# Ti5CN4 (C2/m): locating a target density as a function of biaxial strain in the (001) plane

The biaxial strain in the (001) plane required for the density of Ti5CN4 (C2/m) to reach 5.55 g/cm³, within a tolerance of 0.01 g/cm³, is located by a series of MACE-MPA-0 runs in MACE 0.3.16. Only the settings -3, -2, -1 and 0 % were accessible to the calculations.

The first run, at 0 %, gives 5.31 g/cm³. -2 % was tried next, because the value so far was too low and stretching a crystal usually lowers its density. It gave 5.46 g/cm³.

Linear estimation based on the last two runs gives a setting of about -3.2 %. The run at -3 %, the closest available, results in 5.54 g/cm³. The result falls within the tolerance, and the search was terminated at this point.

A complete list of the runs, in order of execution, is provided in the following table.

```
strain (%)	density (g/cm³)
0	5.31
-2	5.46
-3	5.54
```